We sought the share of Sn replaced by Ge at which the lattice parameter c of SnO2 (rutile) reached 3.1370 Å to within 0.0200 Å, using PBEsol calculations in GPAW 26.7.0. The available runs covered 0, 25, 50, 75 and 100 % and no other settings.

A first run at 50 % gave 3.0512 Å. As the value was too low and the direction unclear, we made a second run at 0 %. The result was 3.2060 Å. A straight line through the last two runs reached the target at about 22 %. The nearest available setting was 25 %, which gave 3.1286 Å. The value was within the tolerance, which ended the search.